### Fe4Co3Ni (Cmmm): determination of the biaxial strain in the (001) plane that yields a target mean nearest-neighbour distance

The biaxial strain in the (001) plane at which the mean nearest-neighbour distance of Fe4Co3Ni (Cmmm) equals 2.3797 Å within 0.0010 Å is sought. Calculations are carried out with LDA in SIESTA. Runs are possible at the following settings only: -1.5, -1, -0.5 and 0 %.

The first run is made at 0 % and gives 2.3862 Å.

The next setting is -0.5 %, since the value so far is too high and stretching a crystal usually moves its atoms apart. The run with -0.5 % returns 2.3803 Å.

The search therefore ends, the target of 2.3797 Å having been reached within the tolerance after two runs.